# Finding the biaxial strain in the (110) plane that gives ZrHf3O8 (P-4m2) a chosen band gap

At which biaxial strain in the (110) plane does the band gap of ZrHf3O8 (P-4m2) come to 4.08 eV? The tolerance is 0.01 eV. To answer this, I ran PBEsol calculations in SIESTA. The atomic positions and cells were relaxed with PBE beforehand. Runs are possible only at the following settings: 0, +1, +2 and +3 %.

The search begins at +2 %. Here the result is 4.15 eV.
The result is above the target. With only one run, the direction is not yet known. A second run at +3 % gives 4.08 eV.
The result matches 4.08 eV within the tolerance. So the search stops after two runs.